This entry searches 8 crystals that contain lanthanum for one with a volume per atom of 17.18 Å³, allowing 0.20 Å³. I calculate candidates in turn with SevenNet-l3i5, using SevenNet. The mean atomic mass of each candidate is already known and is listed below.

```
candidate   structure  mean atomic mass (u)
LaYTaNbO8          P2                    52
La2Si2O7       Cmc2_1                    41
LaLuY2O6           Pm                    59
La2MnFeSi2      P-4m2                    74
La2TiFeO6         R-3                    48
LaO         rock salt                    77
LaLu2YO6           Pm                    67
LiLaRu2O6      P4/mmm                    44
```

The choice is guided by earlier results for crystals that contain lanthanum. In these, crystals with a higher mean atomic mass mostly also have a larger volume per atom.

The first candidate is LiLaRu2O6, and its volume per atom comes out as 12.32 Å³. Since the value is too low, a higher mean atomic mass is needed. LaLu2YO6 has 67 u and gives 14.06 Å³. The value falls short, so I move to LaO, where the mean atomic mass is higher (77 u). It gives 17.22 Å³. This is the crystal that was looked for, so the search ends here.